The question for this entry: at which strain along [11-20] under uniaxial stress does the volume per atom of Sr4Se3S (R-3m) reach 30.323 Å³, within 0.020 Å³? We answer it with PET-OMat-S calculations in UPET 0.3.1. Runs are possible only at -1, -0.5, 0, +0.5 and +1 %.

Our first setting is 0 %. It gives 30.406 Å³.
The current result is too high. It helps to recall that stretching a crystal usually gives it more volume. Following that, we moved to -1 %, with a result of 30.259 Å³.
Fitting a straight line to the last two runs gives an estimate of about -0.56 %. We take -0.5 %, as close as we can get, and obtain 30.334 Å³.
That meets the target of 30.323 Å³ within the tolerance, so no further runs are needed.